Calculations with PBEsol in GPAW 26.7.0 were run for TiCoF6 (P4/mmm) to find the biaxial strain in the (001) plane giving an in-plane stress of -1.71 GPa, within 0.30 GPa. Calculations were possible only at -1.6, -0.8, +0.8 and +1.6 %, so the search was restricted to these settings.

We started at +0.8 %, which gave 1.64 GPa.

The result was too high, and it is known that more stretching needs more tensile stress. The search therefore moved to -1.6 %, which gave -3.93 GPa.

A straight line through the last two runs reached the target at about -0.64 %. The nearest available setting was -0.8 %, which gave -1.79 GPa.

This met the requirement, and no further runs were made.